**Finding the biaxial strain in the (0001) plane that sets the volume per atom of ScZnAlO4 (R3m)**

For ScZnAlO4 (R3m), the biaxial strain in the (0001) plane is changed until the volume per atom is 10.448 Å³, within 0.020 Å³. All runs are done with rigid-ion Morse in LAMMPS 22 Jul 2025. Only the values -3, -2, -1 and 0 % can be sampled in the calculations.

A first run at 0 % yields 10.653 Å³. The last value was too high. It is known that stretching a crystal usually gives it more volume. This points to -1 % as the next setting. The run gave 10.550 Å³. A linear estimate from the last two runs puts the target near -2.0 %. The closest setting is -2 %. It gives 10.445 Å³. This is within the tolerance of the target. The search ends here.

The table below lists all runs in the order in which they were made.

| strain (%) | volume per atom (Å³) |
|---|---|
| 0 | 10.653 |
| -1 | 10.550 |
| -2 | 10.445 |